Which of these 11 crystals of space group F-43m has a degree of spin polarisation near the Fermi level of 23 %, within 2 %? We find out by running WC in FLEUR on one candidate at a time. We take the crystal structures as relaxed beforehand with PBEsol, and compute everything here on top of them. For each candidate, the mean atomic mass is already known. Here it is:

| candidate | mean atomic mass (u) |
|---|---|
| GdMgCo4 | 69.55 |
| AlNiRhRu | 72.41 |
| Co4WMo | 85.92 |
| Fe2CoGe | 60.81 |
| GdMgIr4 | 158.41 |
| CoCuAgSn | 87.26 |
| GdMgFe4 | 67.49 |
| GdMgNi4 | 69.39 |
| AlCoNiRu | 61.42 |
| GdInPt4 | 175.40 |
| MnCoRuSi | 60.76 |

If we look at earlier results for crystals of space group F-43m, a higher mean atomic mass mostly comes with a lower degree of spin polarisation near the Fermi level. We choose the next candidate with that in mind.

1. The first candidate is GdMgNi4, which gives 1 %.
2. The result is below the target, so we go for a lower mean atomic mass. With MnCoRuSi, at 60.76 u, we get 99 %.
3. If we draw a straight line through the last two points, the target sits near a mean atomic mass of 67.45 u. The closest remaining candidate is GdMgFe4, at 67.49 u, and it gives 24 %.

So GdMgFe4 is our answer, with 24 %. It takes three runs to get there.